## Tuning the lattice parameter c of LuYSi2O7 (C2) by pressure

At which pressure does the lattice parameter c of LuYSi2O7 (C2) reach 4.714 Å, within 0.003 Å? This is answered here by calculations with PBEsol in GPAW 26.7.0. For reference, the available settings are 0, 1.5, 3, 4.5 and 6 GPa, and no others.

At 0 GPa, the first calculation yields 4.748 Å. So far the result is too high, and pressure usually shortens the lattice parameters. The search therefore continues with 1.5 GPa, and the value becomes 4.731 Å. The last two points define a straight line that meets the target at about 3.0 GPa. At 3 GPa, the closest available setting, the value is 4.714 Å. The result meets the target within the tolerance, which ends the search after three runs.

The following table gathers these runs in the sequence in which they were performed.

\begin{tabular}{lr}
\hline
pressure (GPa) & c (Å) \\
\hline
0 & 4.748 \\
1.5 & 4.731 \\
3 & 4.714 \\
\hline
\end{tabular}